**A chosen mean nearest-neighbour distance for SiO2 (P3_221), reached by varying the pressure**

We look for the pressure that brings the mean nearest-neighbour distance of SiO2 (P3_221) to 1.5925 Å (tolerance 0.0006 Å), calculating with mBEEF in VASP. Keep in mind that runs are restricted to 0, 4, 8 and 12 GPa.

The search begins at 0 GPa, with a result of 1.6053 Å.

The value so far is too high. Since pressure usually brings the atoms closer together, the next setting to try is 4 GPa. It gives 1.6009 Å.

A straight line through the last two runs reaches the target at about 11.6 GPa. The nearest available setting is 12 GPa, which gives 1.5927 Å.

This meets the target, and we stop.